# Search among crystals that contain mercury by elastic constant C11

Sought is the one among 12 crystals that contain mercury whose elastic constant C11 equals 101.33 GPa within 1.00 GPa. Each candidate is calculated in turn with PET-MAD-S 1.6+D3(BJ) using UPET.

Known values of mean nearest-neighbour distance, from earlier calculations, are collected in the table below for all candidates.

\begin{tabular}{lrr}
\hline
candidate & structure & mean nearest-neighbour distance (Å) \\
\hline
Cd4HgTe3Se2 & R3m & 2.722 \\
Hg7Se3S4 & R3m & 2.587 \\
Zn2CdHgSe4 & R3m & 2.509 \\
Zn4HgSe2S3 & R3m & 2.366 \\
KHgSb & P6\_3/mmc & 3.093 \\
ZnHgSeS & R3m & 2.444 \\
ZnHgTeSe & R3m & 2.591 \\
AlAgHg2Te4 & I-42m & 2.693 \\
MgHgS2 & P-4m2 & 2.470 \\
Cd3Hg2Te5 & R3m & 2.821 \\
MgCdHgS3 & P3m1 & 2.492 \\
Hg7Se2S5 & I-4m2 & 2.576 \\
\hline
\end{tabular}

For crystals that contain mercury, earlier results point to a trend: a larger mean nearest-neighbour distance mostly comes with a lower elastic constant C11. The choice of candidates follows it. First comes Cd4HgTe3Se2, whose elastic constant C11 comes out as 64.98 GPa. This is too low, so a crystal with a smaller mean nearest-neighbour distance comes next: ZnHgSeS, whose mean nearest-neighbour distance is 2.444 Å. It gives 81.72 GPa. Too low. Moving to a smaller mean nearest-neighbour distance, the next choice is Zn4HgSe2S3 (2.366 Å), which yields 101.92 GPa. With this crystal found, the search is complete after three runs.